How I picked one of the crystals of two elements for its band gap

Here the goal is a band gap of 3.7 eV, to within 0.3 eV, among 10 crystals of two elements. I did the calculations one by one with mBJ in VASP 6.6.1. For the structures I used r2SCAN relaxations done in advance, with a different method from the one used here.

These are the candidates and their mean atomic mass, which I already had.

| candidate | structure | mean atomic mass (u) |
|---|---|---|
| SnS2 | I-42d | 60.9 |
| Cs3Sb | Fm-3m | 130.1 |
| Si11C | C2 | 26.7 |
| InS | I4/mcm | 73.4 |
| SnSe2 | I-42d | 92.2 |
| SiO2 | rutile | 20.0 |
| GeO2 | P3_121 | 34.9 |
| AuO | P2_1/c | 106.5 |
| HfO2 | I4_1/amd | 70.2 |
| SiO2 | P6_222 | 20.0 |

In earlier results for crystals of two elements, the ones with a higher mean atomic mass mostly had a smaller band gap, which is what I used here. First I calculated SiO2 (rutile) and got 7.0 eV. With the value too high, the next candidate is SnS2, with a higher mean atomic mass (60.9 u). It yields 2.9 eV. The value is too low, so GeO2 is tried next for its lower mean atomic mass of 34.9 u. It gives 5.9 eV. Going through my results again, the search rule says the crystal I want should have a mean atomic mass somewhere from 34.9 u to 60.9 u. I checked the candidates I haven't run yet, and none of them lands there. The closest value I have is 2.9 eV, for SnS2, so I'll leave the search at that.